For Cd2SeS (R3m), the biaxial strain in the (0001) plane is varied until the mean nearest-neighbour distance is 2.553 Å within 0.001 Å. All runs use PBEsol in VASP 6.6.1. Runs are possible only at the following settings: 0, +1, +2 and +3 %.

Starting at +1 % gives 2.562 Å. So far the result is too high, and because stretching a crystal usually moves its atoms apart, the search moves to 0 %: 2.553 Å. This meets the target within the tolerance. The search ends after two runs.